## Search among crystals that contain titanium for a target longitudinal speed of sound

The question is which of 13 crystals that contain titanium has a longitudinal speed of sound equal to 5.988 km/s to within 0.100 km/s. Candidates are calculated one after another with PBE, using VASP.

The mean atomic mass of each candidate is already known and is listed below.

```
candidate,structure,mean atomic mass (u)
Ba2ZrTiO6,Fm-3m,51.0
Ba2TiTaO6,Fm-3m,59.9
KLaTi2O6,Fm-3m,37.0
Mg2TiGeO6,R3,26.5
ZrTiPb2O6,Amm2,64.9
TiAlRu2,Heusler,69.2
Ba2TiPbO6,Fm-3m,62.6
TiPd3,Cu3Au type,91.8
PbTiO3,cubic perovskite,60.6
HfTiN2,P4/nmm,63.6
Ti2GaCuO6,R3,32.5
Hf2TiSi3C6,P31m,46.8
TiO2,Fd-3m,26.6
```

Selection rule, valid for crystals that contain titanium: a higher mean atomic mass mostly indicates a lower longitudinal speed of sound, according to earlier results.

Run 1, TiO2: 7.967 km/s. Above target. Selecting a higher mean atomic mass: Ba2TiTaO6, mean atomic mass 59.9 u, result 6.333 km/s. The two most recent results, on a straight line, reach the target at a mean atomic mass of approximately 66.9 u. Calculated next: ZrTiPb2O6 (64.9 u), with 3.588 km/s. Joining the last two results by a straight line gives a mean atomic mass of about 60.5 u for the target. The closest candidate left is PbTiO3, at 60.6 u, which yields 6.041 km/s. The value lies within the tolerance around the target of 5.988 km/s, so this crystal is the one sought.